Search over biaxial strain in the (001) plane for a target minimum direct gap of Zn2GaPN4 (I-4)

The aim is to find the biaxial strain in the (001) plane at which Zn2GaPN4 (I-4) has a minimum direct gap of 4.74 eV, within 0.01 eV. Each run is an M06-SX calculation in VASP. The structures used here come from an earlier relaxation with HSE06. Only the settings 0, +1, +2 and +3 % are available for runs.

At 0 %, the result is 4.80 eV. The value from the first run, taken at a range limit, exceeds the target. The search continues on the one open side with +2 %, which gives 4.67 eV. The last two results, joined by a straight line, reach the target at about +0.9 %. At +1 %, the nearest available setting, the result is 4.74 eV. With 4.74 eV at +1 %, the target is met after three runs.

The table lists every run above in the order of execution.

| strain (%) | minimum direct gap (eV) |
|---|---|
| 0 | 4.80 |
| 2 | 4.67 |
| 1 | 4.74 |